We look for a crystal with a formation energy of −0.30 eV/atom, give or take 0.01 eV/atom, among 11 crystals that contain aluminium. Each candidate is calculated in turn with PBEsol+D3(BJ) in GPAW. Earlier calculations provide the volume per atom of every candidate, as summarized in the following table.

| candidate | structure | volume per atom (Å³) |
|---|---|---|
| AlGaIn2O6 | R3 | 10.77 |
| Al4GaInAs6 | C222 | 23.09 |
| Al2Au | antifluorite | 17.59 |
| AlGa2As2N | I-4m2 | 18.18 |
| AlAgTe2 | I-42d | 28.78 |
| AlTlAsP | R3m | 24.10 |
| GaAlP2 | I-42d | 20.09 |
| Al2SbAs | R3m | 25.21 |
| SrAl2GaSi | P-3m1 | 22.09 |
| Al3SbAsP | P3m1 | 23.36 |
| KAlSi | half-Heusler | 23.49 |

In crystals that contain aluminium, as earlier results show, the formation energy is mostly higher when the volume per atom is larger. This served as our guide in the search.

The search begins with AlAgTe2. Its formation energy is −0.20 eV/atom. The result is above the target. We therefore pick Al2SbAs, whose volume per atom is smaller at 25.21 Å³, and obtain −0.16 eV/atom. With Al2SbAs the value went the wrong way, contrary to the rule of thumb. This shows that the volume per atom alone does not decide the result, and the search goes on. Since the value is too high, the next choice is AlTlAsP, with a smaller volume per atom of 24.10 Å³. Its result is −0.07 eV/atom. AlTlAsP did not behave as the rule of thumb predicts, so the volume per atom is not all that counts. The search continues from here. To bring the value down, we take Al4GaInAs6, which has a smaller volume per atom (23.09 Å³). This gives −0.30 eV/atom. This crystal is the one the search was after. Finding it took four runs in total.